Using VASP 6.6.1 with LDA, the minimum direct gap was computed candidate by candidate to find which of 17 crystals that contain lead comes to 2.87 eV within 0.10 eV. Structural relaxation had been carried out separately with PBEsol, prior to the calculations reported here. Each candidate's mean atomic mass, known before the search, is shown below.

```json
[
  {"candidate": "Zr2HfPb3O9", "structure": "Cmmm", "mean atomic mass (u)": 75},
  {"candidate": "CaZr2PbO6", "structure": "P4/mmm", "mean atomic mass (u)": 53},
  {"candidate": "Na2PbO2", "structure": "P2_12_12_1", "mean atomic mass (u)": 57},
  {"candidate": "Ge2PbTe2Se", "structure": "P1", "mean atomic mass (u)": 114},
  {"candidate": "Sr2ZrPbO6", "structure": "I4/m", "mean atomic mass (u)": 57},
  {"candidate": "WPbO5", "structure": "Amm2", "mean atomic mass (u)": 67},
  {"candidate": "Sr2ZrPbO6", "structure": "Pmm2", "mean atomic mass (u)": 57},
  {"candidate": "BaZr2PbO6", "structure": "Amm2", "mean atomic mass (u)": 62},
  {"candidate": "ZrTiPb2O6", "structure": "Pmm2", "mean atomic mass (u)": 65},
  {"candidate": "PbI2", "structure": "rutile", "mean atomic mass (u)": 154},
  {"candidate": "CdPb3Te2Se2", "structure": "R3m", "mean atomic mass (u)": 143},
  {"candidate": "ZrHfPb2O6", "structure": "P4/mmm", "mean atomic mass (u)": 78},
  {"candidate": "ZrTi2Pb3O9", "structure": "Pmm2", "mean atomic mass (u)": 64},
  {"candidate": "PbSO3", "structure": "P2_1/m", "mean atomic mass (u)": 57},
  {"candidate": "HfSnPb2O6", "structure": "I4mm", "mean atomic mass (u)": 81},
  {"candidate": "MgPb4Te3Se2", "structure": "I-4m2", "mean atomic mass (u)": 139},
  {"candidate": "ZrHfPb2O6", "structure": "P4mm", "mean atomic mass (u)": 78}
]
```

Among crystals that contain lead, a higher mean atomic mass has mostly gone with a smaller minimum direct gap in earlier results, and the choice of candidates follows this trend. The search opens with Na2PbO2, whose minimum direct gap comes out at 2.32 eV. Below target. Next is CaZr2PbO6, chosen for its lower mean atomic mass (53 u), with the result 2.86 eV. The search thus ends with this crystal, which meets the target within the tolerance.